Runs with EAM in LAMMPS 22 Jul 2025 are used to find the strain along [100] under uniaxial stress that brings the volume per atom of TaW2 (Fmmm) to 16.39 Å³, within 0.01 Å³. The choice is limited to -2, -1, 0, +1 and +2 %, since runs are possible only there.

A first run at 0 % yields 16.45 Å³. So far the result is too high, and stretching a crystal usually gives it more volume. The search therefore continues with -2 %, giving 16.32 Å³. By a straight line through the last two points the target lies at about -0.9 %. The run at -1 %, nearest to it, gives 16.39 Å³. That is close enough to 16.39 Å³. The search needed three runs in all.

The complete set of runs, in chronological order, is given in the table.

<table>
<tr><th>strain (%)</th><th>volume per atom (Å³)</th></tr>
<tr><td>0</td><td>16.45</td></tr>
<tr><td>-2</td><td>16.32</td></tr>
<tr><td>-1</td><td>16.39</td></tr>
</table>